This search concerns Ga2CdTe4 (I-4). We want its mean nearest-neighbour distance to come to 2.6603 Å, within 0.0006 Å, by choosing the biaxial strain in the (001) plane. Each setting is calculated with r2SCAN+D3(BJ) in the unnamed plane-wave code. The calculations can be done only at 0, +1.2, +2.4 and +3.6 %.

The first run is at 0 %. It gives 2.6560 Å. The result so far is too low. We know that stretching a crystal usually moves its atoms apart. So the next run uses +1.2 %. It gives 2.6605 Å.

The value lies within the tolerance. We stop after two runs. Interpolation gives a finer answer. Exactly 2.6603 Å would need about +1.15 %.